Finding the thickness of a film with (110) faces at which Hf5CN4 (I4/m) reaches a given work function

We wish to determine the thickness of a film with (110) faces for which Hf5CN4 (I4/m) has a work function of 2.613 eV, allowing a tolerance of 0.006 eV. Each trial is a calculation with r2SCAN, carried out in VASP. The crystal structures used here had previously been relaxed with PBE. Runs may be carried out at 5.1, 10.2, 15.3 and 20.4 Å, and at no other settings.

The first run, at 20.4 Å, gives 2.468 eV. The first run was placed at one end of the range of settings, and its result came out too low. Only settings on one side are left to try, so the search moves to 15.3 Å, which gives 2.507 eV.

The last step went in the right direction but not far enough, so we go further, to 5.1 Å. This gives 2.614 eV. The result is within the tolerance, so the target of 2.613 eV is met and no further runs are needed.